Which of 11 films with (001) faces has an electron affinity of 3.41 eV, within 0.10 eV? To find out, I calculated the electron affinity of the candidates one at a time with PBEsol in SIESTA.

Earlier calculations provide the band gap for all of the candidates, which I list here.

| candidate | crystal structure | film | band gap (eV) |
|---|---|---|---|
| ZnP2(001) | P4_12_12 | 18.4 Å | 1.42 |
| GeTe(001) | rock salt | 6.4 Å | 0.49 |
| SiO2(001) | P4_32_12 | 4.6 Å | 1.61 |
| ZrHfO4(001) | P2_1/c | 10.8 Å | 3.55 |
| NaTaO3(001) | Pnma | 5.5 Å | 3.46 |
| BaLaHfBiO6(001) | – | 9 Å, Bi at the surface | 2.60 |
| ZrO2(001) | Pnma | 4.8 Å | 3.25 |
| NaClO4(001) | Cmcm | 14.2 Å | 5.59 |
| NaCl(001) | rock salt | 8.4 Å | 5.28 |
| SrMgO2(001) | Pnma | 10.8 Å | 3.00 |
| PtP2(001) | Pa-3 | 5.7 Å | 0.51 |

To choose the next candidate, I relied on earlier results for films with (001) faces: those with a larger band gap mostly show a smaller electron affinity.

For NaCl(001), the first candidate, the result was 1.27 eV.

This value is too low. A smaller band gap was called for, so I chose BaLaHfBiO6(001), at 2.60 eV, which gave 2.40 eV.

That is too low, so I took a crystal with a smaller band gap next: ZnP2(001), with a band gap of 1.42 eV. It gave 3.38 eV.

This is the crystal sought. The search took three runs in total.